### Selection of a crystal by band gap from crystals that contain tellurium

Which of 13 crystals that contain tellurium has a band gap of 2.971 eV within 0.100 eV is determined by HSE06 calculations in VASP, one candidate at a time. The crystal structures were relaxed beforehand with r2SCAN.

Each candidate's mean atomic mass is already available, as listed below.

```
candidate           mean atomic mass (u)
AlAgSiTe2Se2 (C2)                   82.3
WTeO6 (P4/mmm)                      50.9
NaBiTe2 (Fdd2)                     121.8
Cd4Te3S (P-43m)                    108.1
GaInTeSe (Ima2)                     97.8
CaCu2GeTe4 (I-42m)                  93.8
Zn4Te3Se (P-4m2)                    90.4
Hg3TeSe2 (P-3m1)                   147.9
Al2TeC (I-42d)                      48.4
KNaTeO3 (P3)                        39.6
Mn2TeSe (P4/mmm)                    79.1
Hg2TeS (I-42d)                     140.2
ZnCd3Te3Se (R3m)                   108.0
```

Earlier results for crystals that contain tellurium show that those with a higher mean atomic mass mostly have a smaller band gap, which guides the choice.

We start with Hg3TeSe2, which gives 0.000 eV. The result is too low. Next is Mn2TeSe, whose mean atomic mass is lower (79.1 u), giving 1.214 eV. Since the value falls short of the target, Al2TeC follows, with a lower mean atomic mass (48.4 u) and a result of 1.407 eV. The value is below the target. A candidate with a lower mean atomic mass, KNaTeO3 at 39.6 u, gives 4.729 eV. Of the values computed in four runs, the one for Al2TeC (1.407 eV) came closest. By those results and the search rule, the wanted crystal should have a mean atomic mass between 39.6 u and 48.4 u. No untried candidate falls there, so the search ends without a result.